**Progress on adjusting thickness of a film with (100) faces to bring the mean nearest-neighbour distance of Si3C (Fmm2) to a target value**

The question for Si3C (Fmm2) is at which thickness of a film with (100) faces its mean nearest-neighbour distance reaches 1.8861 Å, within 0.0010 Å. We answer it with Tersoff calculations in LAMMPS. The available settings are 5.1, 6.8, 8.5 and 10.2 Å, and any answer must come from this list.

The first run, at 10.2 Å, gives 1.9016 Å. The first run already used the setting at the end of the range, and its value came out too high. Only settings on one side remain, so the next run used 6.8 Å, which gave 1.8866 Å. This result is inside the tolerance, so the search is complete.